**Screening crystals that contain oxygen for a target band gap**

For 11 crystals that contain oxygen, the band gap is calculated with HSE06 in VASP, candidate by candidate, until one reaches 6.7 eV within 0.1 eV. Before these calculations, all structures had been relaxed with PBEsol.

For all candidates, the mean atomic mass is known beforehand:

```json
[
  {"candidate": "ScGa2InO6", "structure": "P-3m1", "mean atomic mass (u)": 39.52},
  {"candidate": "Na2TaNbO6", "structure": "P4/mmm", "mean atomic mass (u)": 41.58},
  {"candidate": "RbYTeO", "structure": "Pmm2", "mean atomic mass (u)": 79.49},
  {"candidate": "NbAlO4", "structure": "P2_12_12", "mean atomic mass (u)": 30.65},
  {"candidate": "KBe2BO3F2", "structure": "R-3c", "mean atomic mass (u)": 17.10},
  {"candidate": "LaScSi2O7", "structure": "C2", "mean atomic mass (u)": 32.00},
  {"candidate": "HfSiO4", "structure": "I-4m2", "mean atomic mass (u)": 45.10},
  {"candidate": "SrHfO3", "structure": "Pnma", "mean atomic mass (u)": 62.82},
  {"candidate": "ScAlO3", "structure": "Pnma", "mean atomic mass (u)": 23.99},
  {"candidate": "Y3NbO7", "structure": "Cmcm", "mean atomic mass (u)": 42.87},
  {"candidate": "MgGa2O4", "structure": "spinel", "mean atomic mass (u)": 32.54}
]
```

Earlier results for crystals that contain oxygen show that those with a higher mean atomic mass mostly have a smaller band gap. The search uses this to choose the next candidate.

For HfSiO4, the first candidate, the result is 5.6 eV. Too low. The next candidate, MgGa2O4, has a lower mean atomic mass of 32.54 u and gives 5.1 eV. The result for MgGa2O4 moved away from the target, against the rule of thumb, so mean atomic mass is not all that counts. The search continues. Since the value is below the target, a crystal with a lower mean atomic mass is chosen next. This is KBe2BO3F2, at 17.10 u, and it gives 8.1 eV. Linear estimate from the last two results: a mean atomic mass of about 24.31 u. Nearest candidate left: ScAlO3, with 23.99 u, giving 6.6 eV. The value meets the target 6.7 eV within the tolerance, so this crystal is the result of the search.